Target: an elastic constant C12 of 171 GPa ± 2 GPa for AlRu (CsCl type). The setting varied is pressure, and each run is a PBEsol calculation in VASP. The available settings are limited to 0, 3, 6 and 12 GPa.

The first run, at 0 GPa, gives 160 GPa. An undershoot at the very first run, which used the outermost setting, leaves a single direction open. Moving one step in that direction, to 3 GPa, gives 171 GPa. With 171 GPa at 3 GPa, the condition is satisfied and the search ends after two runs.